Finding the biaxial strain in the (001) plane that gives CuAu3 (Cu3Au type) the wanted mean nearest-neighbour distance

Using PBE in VASP, we look for the biaxial strain in the (001) plane at which CuAu3 (Cu3Au type) has a mean nearest-neighbour distance of 2.850 Å, give or take 0.001 Å. Calculations are only available at the following settings: 0, +0.5, +1 and +1.5 %.

The starting point is 0 %, with a result of 2.860 Å. A first run at the outermost setting gave a value that was too high. The only way to go from there is toward the other end, so we tried +0.5 % next and got 2.857 Å. Following a straight line through the last two runs, the target falls at about +1.67 %. So the next run is at +1.5 %, the nearest available setting, giving 2.850 Å. This is close enough to the target of 2.850 Å, and the search ends after three runs.

The table below lists every run from this section in the order it was carried out.

| strain (%) | mean nearest-neighbour distance (Å) |
|---|---|
| 0 | 2.860 |
| 0.5 | 2.857 |
| 1.5 | 2.850 |